**Tuning the band gap of SrCaTeS (R3m) by varying the strain along [0001] under uniaxial stress**

At what strain along [0001] under uniaxial stress does the band gap of SrCaTeS (R3m) reach 1.49 eV, to within 0.01 eV? We answer this with calculations using PBE in Quantum ESPRESSO. Calculations can only be run at the following settings: -2, -1, 0, +1 and +2 %.

Starting at -2 %, we obtain 1.58 eV. At the extreme setting the value is too high. With no setting further out to try, the search has to continue on the opposite side, and 0 % is the next candidate. Its result is 1.53 eV. A straight line through the last two runs reaches the target at about +1.6 %. The nearest available setting is +2 %, which gives 1.46 eV. From a straight line through the two most recent points, the target lies near +1.1 %. At +1 %, the nearest available setting, the result is 1.50 eV. As this falls within the tolerance, we stop the search, having made four runs in total.

The following table gathers the runs described above, listed in the order they were done.

| strain (%) | band gap (eV) |
|---|---|
| -2 | 1.58 |
| 0 | 1.53 |
| 2 | 1.46 |
| 1 | 1.50 |